## Finding the biaxial strain in the (001) plane that gives Al5AuW2 (P4/mmm) its desired density

At which biaxial strain in the (001) plane does the density of Al5AuW2 (P4/mmm) reach 9.42 g/cm³, within 0.01 g/cm³? Calculations with PET-MAD-S 1.6 in UPET are used to answer this question. Within this study, a crystal can be computed at 0, +0.5, +1 and +1.5 % only.

At 0 %, the starting point, the calculation returns 9.50 g/cm³. It is well established that stretching a crystal usually lowers its density. As the current result was too high, the setting +0.5 % was the sensible next choice, and it returned 9.42 g/cm³. That is close enough to the target of 9.42 g/cm³, so the search stops after two runs.